Here it is shown how one of 13 crystals of two elements can be found with an elastic constant C33 within 10.00 GPa of 62.74 GPa. Each calculation is made with PET-OMAD-S in UPET and covers a single candidate. Earlier calculations have provided the volume per atom of all candidates. They are collected in the following table.

```
candidate  structure  volume per atom (Å³)
BeF2          P3_121                 11.35
V4W3          I4/mmm                 14.13
Mg3Pt2      P6_3/mmc                 19.63
HgTe          P3_121                 29.87
Ni2B          I4/mcm                  8.49
CaGe2           R-3m                 23.36
SiS2          P3_221                 20.97
K2O           rutile                 25.19
CaAl2         I4/mmm                 21.79
ZrSe         WC type                 19.43
GaN         wurtzite                 11.38
TaNb          P4/nmm                 17.60
Ti5S4           I4/m                 15.93
```

From earlier results it is known that, for crystals of two elements, the elastic constant C33 is mostly lower when the volume per atom is larger. This rule, which is limited to crystals of two elements, is followed here.

The calculation is first made for Ti5S4, giving 196.15 GPa. The value is too high. The next candidate is therefore CaGe2, whose volume per atom of 23.36 Å³ is larger, and 111.13 GPa is found for it. From the last two results, a straight line suggests a volume per atom of about 27.59 Å³. The candidate closest to this is HgTe, with 29.87 Å³, and a value of 52.44 GPa is found. The value is too low. The next candidate is therefore K2O, whose volume per atom of 25.19 Å³ is smaller, and 61.99 GPa is found for it. The crystal that was sought has thus been found.